**Locating the pressure at which K2TaNbO6 (Fm-3m) attains a prescribed maximum zone-centre phonon frequency without LO shift**

The question here is at which pressure the maximum zone-centre phonon frequency without LO shift of K2TaNbO6 (Fm-3m) reaches 984.04 cm⁻¹, within 3.00 cm⁻¹, and calculations with LDA in Quantum ESPRESSO 7.5 are used to answer it. The search is confined to the settings 0, 2.5, 5 and 7.5 GPa, since these are the only ones at which a run can be made.

We begin at 0 GPa, where the calculation gives 933.59 cm⁻¹. The search began at an end of the available settings, where the result proved too low. With every remaining option on the opposite side, the natural next step was 2.5 GPa, and it produced 951.52 cm⁻¹. Taking the last two results as lying on a straight line gives an estimate of about 7.0 GPa for the target. The closest setting available is 7.5 GPa, where the calculation gives 985.72 cm⁻¹. That is close enough to 984.04 cm⁻¹, so no further run is needed.